My target is a maximum zone-centre phonon frequency without LO shift of 352 cm⁻¹ for WMoSe4 (P-6m2), with a tolerance of 1 cm⁻¹. I vary the biaxial strain in the (0001) plane and calculate each setting with PBE+D3(BJ) in VASP. Runs are possible only at -1.5, 0, +1.5 and +3 %, so the answer has to come from these settings.

At 0 % I get 349 cm⁻¹. The result lies below the target. To find out which way to go, I added a run at −1.5 %, with a result of 352 cm⁻¹. With that, the target of 352 cm⁻¹ is met within the tolerance, after two runs in total.